We sought, among 9 crystals that contain magnesium, a crystal with a mean nearest-neighbour distance of 2.8996 Å to within 0.0400 Å. Candidates were calculated one after another with r2SCAN+D3(BJ) using GPAW.

For all candidates, the mean atomic mass is known in advance, as listed below.

| candidate | structure | mean atomic mass (u) |
|---|---|---|
| MgZnCl4 | P-4m2 | 38.6 |
| Mg2BrCl3 | P3m1 | 39.1 |
| CsMgF3 | cubic perovskite | 42.8 |
| MgGeO3 | P4mm | 29.0 |
| LiMg | CsCl type | 15.6 |
| SrMg | CsCl type | 56.0 |
| MgCdB4H16 | Cmm2 | 8.9 |
| MgI2 | CdI2 type | 92.7 |
| MgCdSe2 | P3m1 | 73.7 |

Earlier results establish a tendency within crystals that contain magnesium: those with a higher mean atomic mass mostly have a larger mean nearest-neighbour distance. The candidates were chosen with this in mind.

The first candidate, MgCdB4H16, gives a mean nearest-neighbour distance of 1.2890 Å. To raise the result, we selected a crystal with a higher mean atomic mass: MgCdSe2, at 73.7 u. Its calculation yields 2.5842 Å. A straight line through the two most recent results meets the target at a mean atomic mass near 89.5 u. The nearest remaining candidate, MgI2 with 92.7 u, gives 2.9227 Å. With the tolerance met, this crystal is identified as the one sought.